We seek the biaxial strain in the (0001) plane that brings the density of ScZnAlO4 (R3m) to 4.44 g/cm³, within 0.01 g/cm³, using PBEsol calculations in the unnamed code. Given: calculations can be carried out at -1, 0, +1 and +2 % and at no intermediate or further setting.

First run, at +1 %: 4.39 g/cm³.

It is known that stretching a crystal usually lowers its density. With the value too low, the search moves to -1 %, which gives 4.50 g/cm³.

The last two runs, joined by a straight line, put the target near +0.1 %. Run at 0 %, the closest available: 4.44 g/cm³.

The result lies within the tolerance around the target 4.44 g/cm³. The search stops after three runs.